The search runs over 10 films with (11-20) faces. The target ionisation energy is 4.86 eV, within 0.10 eV. One candidate at a time gets a PBE+D3(BJ) calculation in CP2K. The geometries were fixed in advance. They had been relaxed with PBE.

First, the known values. Earlier calculations give each candidate's band gap, as listed here.

```
candidate         crystal structure    film  band gap (eV)
Al4GaP5(11-20)                  R3m   5.8 Å          0.477
In4CdAs4S(11-20)                R3m   6.5 Å          0.737
LiAlS2(11-20)                   R3m   3.8 Å          3.549
LiCl(11-20)                wurtzite  13.7 Å          5.832
Ga3SbAs2(11-20)                P3m1   6.3 Å          0.303
In2TeC(11-20)                   R3m   6.0 Å          0.283
CsBiF6(11-20)                   R-3  12.4 Å          2.664
Ga2CS(11-20)                    R3m   8.8 Å          0.662
GaIn4Sb5(11-20)                 R3m   4.6 Å          1.033
Zn2CdSe3(11-20)                P3m1   8.3 Å          1.629
```

Earlier results for films with (11-20) faces show a trend. Those with a larger band gap mostly have a higher ionisation energy. We use this to guide the choice.

The search begins with CsBiF6(11-20). Its ionisation energy is 9.52 eV.

Above target. We go to In2TeC(11-20), with its smaller band gap of 0.283 eV, and get 4.63 eV.

Fit a line through the two latest results. It suggests a band gap of roughly 0.395 eV. Among the rest, Al4GaP5(11-20) is closest with 0.477 eV. That gives 5.64 eV.

Too high. We move to Ga3SbAs2(11-20), whose band gap is smaller at 0.303 eV. That gives 4.76 eV.

This meets 4.86 eV within the tolerance. So the search has found its crystal.